Problem: at which biaxial strain in the (001) plane does the volume per atom of HfGeO4 (I4_1/a) reach 10.15 Å³, within 0.02 Å³? We answer this with PBEsol calculations in the unnamed code. Calculations are available only at the following settings: -1.2, 0, +1.2 and +2.4 %.

At 0 %, the first result is 10.29 Å³. Recall that stretching a crystal usually gives it more volume. The value so far being too high, the next run takes −1.2 %, and the result is 10.14 Å³. With this result inside the tolerance, the search ends after two runs.